### Search for a target ionisation energy in a set of films that contain arsenic

The aim is to find, among 14 films that contain arsenic, a crystal whose ionisation energy is 5.878 eV to within 0.040 eV. Candidates are calculated one after another using HSEsol in VASP. Prior to these calculations, all structures were relaxed using r2SCAN.

For each candidate, the band gap has already been calculated. These values are as follows.

```
candidate	crystal structure	film	band gap (eV)
AlInAs2(11-20)	P3m1	4.1 Å	2.5
GaIn2SbAs2(100)	Imm2	8.6 Å	1.6
Al3AsPN(11-20)	P3m1	3.7 Å	2.4
MgSiAs2(110)	I-42d	4.2 Å	1.8
In3SbAsP(100)	Imm2	8.9 Å	1.2
B3SbAs2(010)	Imm2	20.9 Å	0.6
GaIn2AsP2(010)	Cc	6.2 Å	1.1
AlAs(110)	zinc blende	10.0 Å	1.4
KSnAs(10-10)	P6_3mc	7.1 Å	0.7
NaBeAs(11-20)	P6_3/mmc	7.6 Å	2.3
InAs(11-20)	wurtzite	10.7 Å	1.4
Al3As2P(11-20)	P3m1	9.9 Å	1.5
RbPb2AsBr2(11-20)	P-6m2	6.4 Å	1.1
AlIn2As3(100)	I-4m2	10.5 Å	1.4
```

Among films that contain arsenic, a larger band gap has in earlier results mostly gone together with a higher ionisation energy. The search makes use of this tendency.

Calculation begins with B3SbAs2(010), which gives 5.182 eV. Being too low, the last result points to a larger band gap. In3SbAsP(100), with 1.2 eV, is calculated next and gives 5.146 eV. The result for In3SbAsP(100) moved away from the target, contrary to the rule of thumb, so band gap is not all that matters. The search continues. Since the value falls short of the target, the next candidate has a larger band gap. This is MgSiAs2(110) (1.8 eV), which yields 5.863 eV. Since the value is sufficiently close to the target of 5.878 eV, this is the crystal that was being looked for. The search required three runs.